Among 13 crystals that contain silicon, one with a formation energy of −1.879 eV/atom (tolerance 0.100 eV/atom) is sought. Each candidate is calculated in turn at the HSE06 level in VASP. Values of mean nearest-neighbour distance for each candidate, from earlier calculations, are listed below.

```
candidate             structure  mean nearest-neighbour distance (Å)
SrSiO3         cubic perovskite                                 1.98
SiO2                     P3_221                                 1.61
CdSiO3                      R-3                                 1.87
Ru2SiGe                 Heusler                                 2.55
ZnCdSi2As4                  I-4                                 2.41
Ga4Si2SeS                   I-4                                 2.41
SiSn5N8                      Pm                                 1.94
GaInCdSiAs4                 I-4                                 2.44
Zn4SiGeO8                   I-4                                 1.77
SiN2                       Pa-3                                 1.60
SiGeO4                    F-43m                                 1.62
HfSiSe4                I4_1/amd                                 2.34
Cd4Si3GeAs4P4                P1                                 2.36
```

In earlier results for crystals that contain silicon, mean nearest-neighbour distance and formation energy mostly increase together. Candidates are chosen accordingly.

SiSn5N8 is calculated first and gives 0.102 eV/atom. Since the value is above the target, SiO2 is chosen next for its smaller mean nearest-neighbour distance of 1.61 Å. It yields −2.972 eV/atom. A linear estimate from the last two results gives a mean nearest-neighbour distance of roughly 1.73 Å. The closest remaining candidate is Zn4SiGeO8 (1.77 Å), with a result of −1.931 eV/atom. The result matches the target, which identifies this crystal as the one sought and ends the search.